For InGaZnO4 (R3m), which biaxial strain in the (10-10) plane gives a mean nearest-neighbour distance of 2.0094 Å within 0.0007 Å? Calculations with SOGGA11 in VASP 6.6.1 decide. Runs can be made only at -1, -0.5, 0, +0.5 and +1 %.

At 0 %, the first run gives 2.0076 Å. The value is too low. Given that stretching a crystal usually moves its atoms apart, the appropriate next setting is +1 %. The run with +1 % gives 2.0117 Å. By a straight line through the last two points, the target lies at about +0.44 %. Next run at +0.5 %, the nearest possible setting, gives 2.0094 Å. This is close enough to the target, and the search ends here after three runs.